The task is to find the biaxial strain in the (100) plane at which RuSn2 (I4/mcm) has a volume per atom of 19.04 Å³, within 0.04 Å³, using PBEsol in VASP. Calculations are available only at -1.6, -0.8, 0, +0.8 and +1.6 %.

The search starts at 0 %, which gives 19.23 Å³.

The value so far is too high. Since stretching a crystal usually gives it more volume, the next setting is −0.8 %, which gives 19.04 Å³. That lies close enough to the target of 19.04 Å³, and the search stops here.